Calculations with LDA, performed in Quantum ESPRESSO 7.5, are used to locate the share of Te replaced by Se at which WTe2 (single layer) has a mean nearest-neighbour distance of 2.54 Å, within 0.01 Å. Within this study, a crystal can be computed at 0, 37.5, 50, 87.5 and 100 % only.

The first run, at 37.5 %, gives 2.61 Å. This is too high, and a single run does not show which way to go, so a second run is made at 87.5 %. It gives 2.54 Å. The value is acceptably close to 2.54 Å, and no further runs are required.